The task is to find the biaxial strain in the (100) plane at which HfTi2VS8 (Pmmm) has a mean nearest-neighbour distance of 2.4079 Å, to within 0.0004 Å, using calculations with SevenNet-0 in SevenNet 0.13.0. The calculations in this exercise can only be run at the following settings: -2, -1, 0, +1 and +2 %.

We begin with a run at 0 %, which gives 2.4060 Å. Our current result is too low, and we know that stretching a crystal usually moves its atoms apart. This tells us which side of the range to search, and the next run, with +1 %, gives 2.4080 Å. At +1 % the result of 2.4080 Å lies within the tolerance, and after two runs the search is complete. An interpolation between the runs places the exact value of 2.4079 Å at about +0.95 %.